# Exercise: setting the strain normal to the plane of WMo3Si8 (C2/m) by changing the biaxial strain in the (001) plane

The goal is to find the biaxial strain in the (001) plane that brings the strain normal to the plane of WMo3Si8 (C2/m) to −0.7 %, with a tolerance of 0.1 %. Each run is a PBEsol calculation in VASP. In this exercise, calculations are limited to -1.6, -0.8, +0.8 and +1.6 %.

The first run, at +0.8 %, gives −0.4 %.

At this point the result is too high, and a crystal that is stretched in a plane usually gets thinner across it. The search therefore continues with +1.6 %, which yields −0.7 %.

This lies within the tolerance of the target, so no further runs are needed.